Selecting from crystals that contain lutetium by their transverse speed of sound

Which of 14 crystals that contain lutetium has a transverse speed of sound of 3.113 km/s, within 0.040 km/s? We calculate the transverse speed of sound for one candidate at a time with SevenNet-l3i5 in SevenNet 0.13.0. The table below gives the mean nearest-neighbour distance for each candidate, as obtained in earlier calculations.

```
candidate      structure  mean nearest-neighbour distance (Å)
LuScTi2O7           C2/m                                 1.90
LuGaB4              Cmmm                                 1.97
LuScTi2O7           C2/c                                 1.90
LuRe2SiC            Cmcm                                 2.20
Lu3GaO6              R-3                                 2.08
Gd4LuSc3O12          P-1                                 2.15
LuYO3               P2/m                                 2.23
LuAl4In3O12           R3                                 1.95
LuTa2AlO8             P2                                 1.95
Lu2Si2O7            C2/m                                 1.74
LaLuY2O6              Pm                                 2.28
LuGa2InO6             Cm                                 1.96
Lu2O3              P-4m2                                 2.22
LuAl2        cubic Laves                                 2.90
```

For crystals that contain lutetium, earlier results suggest that the transverse speed of sound is mostly lower where the mean nearest-neighbour distance is larger. We let this guide the search.

We start with LuTa2AlO8, which gives 2.830 km/s. Since this falls short, the next candidate should have a smaller mean nearest-neighbour distance. We take Lu2Si2O7, with 1.74 Å, and get 3.288 km/s. That is too high, so next comes a crystal with a larger mean nearest-neighbour distance: LuScTi2O7 (C2/m), whose mean nearest-neighbour distance is 1.90 Å. It gives 3.085 km/s. The value agrees with the target within the tolerance, and the search is complete after three runs.